# Band gap of GeTeO4 (Cmmm) and the pressure required for a given value

The task is to find the pressure at which GeTeO4 (Cmmm) has a band gap of 0.23 eV, to within 0.01 eV. The answer is sought through LDA calculations in FLEUR. All structures used here had first been relaxed with PBEsol. Results can be obtained at 0, 5, 10, 15 and 20 GPa and at no other setting.

A first run at 0 GPa gives 0.44 eV.

At the extreme setting used first, the value was too high. This leaves only the settings on one side to be tried. The run at 10 GPa gives 0.31 eV.

Linear estimation from the last two runs suggests 16.2 GPa. Taking the nearest available setting, 15 GPa, one obtains 0.25 eV.

The previous step moved towards the target without reaching it. Continuing to 20 GPa yields 0.19 eV.

The target of 0.23 eV lies between the results for 15 GPa and 20 GPa, which are neighbouring settings, but neither falls within the tolerance. The closer of the two is 15 GPa, at 0.25 eV. A linear interpolation between them reaches the target at about 16.7 GPa.